The electron affinity of 13 films with (100) faces is to be calculated with WC in SIESTA 5.4.2, one candidate at a time, until one meets 4.265 eV within 0.100 eV. Values of the band gap from earlier calculations are available for all candidates and appear in the table that follows.

| candidate | crystal structure | film | band gap (eV) |
|---|---|---|---|
| Mg5ZnO6(100) | – | 13 Å, Mg at the surface | 3.4 |
| AlInSbN3(100) | – | 10 Å, Sb at the surface | 1.9 |
| HfTiO4(100) | I-4m2 | 7.8 Å | 3.0 |
| KAuS(100) | Cmcm | 12.5 Å | 2.0 |
| AlGaInN3(100) | – | 10 Å, Ga at the surface | 1.1 |
| LaVO4(100) | I4_1/amd | 3.8 Å | 3.4 |
| In3As2N(100) | Imm2 | 8.0 Å | 0.8 |
| Zn3Hg3H2F10(100) | – | 10 Å, H at the surface | 0.6 |
| LiAgF2(100) | Pmn2_1 | 9.4 Å | 1.0 |
| AlIn2N3(100) | – | 10 Å, In at the surface | 0.9 |
| LiAg2Br3(100) | Cmmm | 8.4 Å | 1.1 |
| ZnHgF4(100) | – | 10 Å, F at the surface | 1.8 |
| Si3Sn(100) | Pmn2_1 | 4.0 Å, H-capped | 2.0 |

Earlier results for films with (100) faces show that those with a larger band gap mostly have a smaller electron affinity, and this guided the choice of candidates. Starting with AlInSbN3(100), the calculated electron affinity is 2.979 eV. This is too low, so a crystal with a smaller band gap comes next: In3As2N(100), whose band gap is 0.8 eV. It gives 4.260 eV. Since this result lies within the tolerance, the crystal is the one sought, and no further candidates were needed.